## Target density of Cd2SeS (P-6m2) reached through the biaxial strain in the (0001) plane

At which biaxial strain in the (0001) plane does the density of Cd2SeS (P-6m2) come to 6.511 g/cm³, within 0.010 g/cm³? This is determined with PBEsol in Quantum ESPRESSO. Calculations are available for -1.2, 0, +1.2 and +2.4 % only.

At +1.2 %, the first run yields 6.430 g/cm³.
It is known that stretching a crystal usually lowers its density. As the current value is too low, 0 % is run next and gives 6.518 g/cm³.
The target is thus met within the tolerance after two runs.
Interpolation between the runs places exactly 6.511 g/cm³ at about +0.10 %.